Finding the biaxial strain in the (100) plane at which MnFe2Pt (Pmm2) reaches a target density of states near the Fermi level

We determine at what biaxial strain in the (100) plane the density of states near the Fermi level of MnFe2Pt (Pmm2) comes to 0.725 states/eV per atom within a tolerance of 0.004 states/eV per atom. The calculations are carried out with PBE in VASP 6.6.1. Within the present set of calculations, the setting can take only the values 0, +1, +2 and +3 %, and values in between are not accessible.

The search opens with a run at 0 %, which gives 0.809 states/eV per atom. The extreme setting used in the first run produced a value that was too high, which leaves only one side of the range open. The run with +1 % follows and gives 0.788 states/eV per atom. The change moved the value toward the target without reaching it. The next run is therefore made further on, at +2 %, and yields 0.768 states/eV per atom. Moving on in the same direction, as the last step did not go far enough, we calculate at +3 % and obtain 0.724 states/eV per atom. The target of 0.725 states/eV per atom is thus met within the tolerance, which concludes the search.

The following table gives every run of the procedure in the sequence in which it was performed.

```
strain (%)  DOS within 0.2 eV of the Fermi level (states/eV per atom)
0                                                               0.809
1                                                               0.788
2                                                               0.768
3                                                               0.724
```